The question addressed here is what biaxial strain in the (0001) plane gives NaLiS2 (P6_3/mmc) a volume per atom of 18.42 Å³, to within 0.08 Å³. Each step is a calculation with PET-OMAD-S, carried out in UPET 0.3.1. The available settings are limited to -3, -1.5, 0, +1.5 and +3 %.

Run 1 is at -3 % and gives 18.17 Å³.

The value so far is too low. Since stretching a crystal usually gives it more volume, the next run used -1.5 %, which gave 18.59 Å³.

Between the neighbouring settings -3 % and -1.5 % the result passes through 18.42 Å³, but no available setting lands within the tolerance. The best is -1.5 %, which gave 18.59 Å³. By linear interpolation the target would be reached at about -2.1 %.